For ZrN (rock salt), the question is which pressure brings the mean nearest-neighbour distance to 2.252 Å, within 0.001 Å. Runs with PBEsol in the unnamed plane-wave code settle it. For this question the available settings are 0, 2.5, 5, 7.5 and 10 GPa, and the answer must be drawn from among them.

Starting at 5 GPa, we find 2.263 Å.
The value so far is too high. Since pressure usually brings the atoms closer together, the next setting lies on the side that corrects this, and it is 7.5 GPa. It gives 2.256 Å.
The last two runs, joined by a straight line, point to roughly 8.9 GPa. At 10 GPa, the nearest available setting, the result is 2.250 Å.
Neither 7.5 GPa nor 10 GPa gives a result within the tolerance, although the target of 2.252 Å lies between them and they are neighbours among the available settings. Of the two, 10 GPa is closer, at 2.250 Å. Drawing a straight line between the two results, one reaches the target at about 9.2 GPa.

All runs discussed so far are collected in the following table, in the order in which they were carried out.

\begin{tabular}{lr}
\hline
pressure (GPa) & mean nearest-neighbour distance (Å) \\
\hline
5 & 2.263 \\
7.5 & 2.256 \\
10 & 2.250 \\
\hline
\end{tabular}